The task: find the biaxial strain in the (0001) plane at which AlIr (P3m1) has a density of 12.996 g/cm³, to within 0.030 g/cm³. Each run is a PBE calculation in the unnamed code. Only the settings -3, -2, -1 and 0 % are available for runs.

Start with 0 %: the result is 12.448 g/cm³. The current value is too low. Since stretching a crystal usually lowers its density, we choose -2 %, and the result is 12.799 g/cm³. A linear estimate from the last two runs points to about -3.1 %, so we run at -3 %, the closest setting, and get 12.986 g/cm³. That is close enough to 12.996 g/cm³, so we stop.

All runs described so far are collected in the following table in the order of calculation.

| strain (%) | density (g/cm³) |
|---|---|
| 0 | 12.448 |
| -2 | 12.799 |
| -3 | 12.986 |